Let us find, among 13 crystals of space group P6_3, one whose minimum direct gap is 2.114 eV within 0.100 eV. We calculate the candidates one by one with PBEsol in VASP. We already know the mean atomic mass of every candidate, as listed below.

```
candidate  mean atomic mass (u)
ScI3O9                    43.82
LiSe3I                    74.15
SbI3                     125.62
YH3O3                     19.99
LaH3O3                    27.13
La3AgSiS7                 64.76
KAlSiO4                   22.59
NaIO3                     39.58
SbCl3                     57.03
KGaSnO4                   41.65
RbAlSiO4                  29.22
SiCO4                     17.35
InI3O9                    49.19
```

For crystals of space group P6_3, earlier results show the mean atomic mass and the minimum direct gap mostly moving in opposite directions, so a higher mean atomic mass suggests a smaller minimum direct gap. That guides our choice. Our first calculation is for LaH3O3, and it gives a minimum direct gap of 3.958 eV. Too high a result points to a higher mean atomic mass, and La3AgSiS7, at 64.76 u, is calculated next, yielding 1.962 eV. Using a linear estimate through the last two points, we aim for a mean atomic mass of about 61.89 u. That leads us to SbCl3, with 57.03 u, and the result is 3.136 eV. At this point the exercise has a clear outcome. Following the rule, the wanted crystal should have a mean atomic mass from 57.03 u to 64.76 u, but no untried candidate lies in that interval. Of the crystals we did compute, La3AgSiS7 came nearest, with 1.962 eV. In all, the search took three runs.